Aim: among 9 films with (100) faces, find one with an electron affinity of 3.750 eV (tolerance 0.200 eV). Each candidate is calculated in turn with RPBE, using GPAW. Structures were relaxed beforehand with PBE. The candidates and their band gaps, known from earlier runs:

| candidate | crystal structure | film | band gap (eV) |
|---|---|---|---|
| CsNa2BO3(100) | – | 9 Å, O at the surface | 1.7 |
| SiGeN2O(100) | P2_1 | 9.7 Å | 2.8 |
| ZnSnO3(100) | C2/m | 12.6 Å | 0.7 |
| GeSnO4(100) | Cmmm | 13.1 Å | 0.7 |
| SnSiO4(100) | P-42_1m | 9.1 Å | 1.9 |
| Ti2SO3(100) | – | 9 Å, S at the surface | 0.2 |
| TeO3(100) | Pnma | 13.2 Å | 0.3 |
| Al3Sb2P(100) | I-4m2 | 10.6 Å | 0.5 |
| Cs3Na6B3Se2O7(100) | – | 9 Å, Se at the surface | 1.7 |

Within films with (100) faces, earlier results suggest that a larger band gap mostly means a smaller electron affinity. Candidates picked with that in mind.

The first crystal calculated is TeO3(100), giving 8.012 eV.

Too high, so next a crystal with a larger band gap: SnSiO4(100) (band gap 1.9 eV), which gives 5.318 eV.

The last two results, joined by a straight line, meet the target at a band gap of about 2.8 eV. Of the remaining crystals, SiGeN2O(100) (2.8 eV) is closest. It gives 3.784 eV.

Match found: this is the crystal that was looked for. Search closed.